On the strain along [0001] under uniaxial stress required for a given density of HfTi2V2N5 (R-3m)

The aim was a density of 7.892 g/cm³ for HfTi2V2N5 (R-3m), to within 0.005 g/cm³, by adjusting the strain along [0001] under uniaxial stress. The calculations used PBEsol in VASP. Calculations can only be run at the following settings: -1.6, -0.8, 0, +0.8 and +1.6 %.

At +0.8 %, the calculation gives 7.868 g/cm³. At this point the result is too low. It is known that stretching a crystal usually lowers its density, so the search moves to 0 %. This gives 7.891 g/cm³. This agrees with 7.892 g/cm³ within the tolerance, so no further runs are needed.